This search looks for the biaxial strain in the (001) plane at which TiWC (Pna2_1) reaches a density of 10.643 g/cm³, within 0.020 g/cm³. I ran the calculations with PBE in VASP 6.6.1. I can only run calculations at the following settings: -0.75, 0, +0.75 and +1.5 %.

The first run, at +1.5 %, gave 10.489 g/cm³. At this point the result is too low. I know that stretching a crystal usually lowers its density, so the next setting to try is +0.75 %. It gave 10.589 g/cm³. From a straight line through the last two runs I expected the target near +0.34 %. The run at 0 %, the nearest setting, gave 10.688 g/cm³. This search stops without a setting that meets the tolerance. The target of 10.643 g/cm³ falls between the results of the adjacent settings 0 % and +0.75 %, and neither is close enough. The best available is 0 %, which gave 10.688 g/cm³. A linear estimate between them places the target at about +0.34 %.